Calculations with r2SCAN in VASP are used to find the pressure at which the density of Zr2HfO6 (I4/mmm) equals 7.75 g/cm³ to within 0.01 g/cm³. No settings other than 0, 1.5, 3, 4.5 and 6 GPa can be run.

Starting at 4.5 GPa, the result is 7.88 g/cm³. Status: the value is too high. It is known that pressure raises the density. Setting 1.5 GPa lies on the side this indicates, and its result is 7.80 g/cm³. A straight line through the last two runs reaches the target at about −0.4 GPa. The nearest available setting, 0 GPa, gives 7.75 g/cm³. This is within tolerance of the target, and the search ends.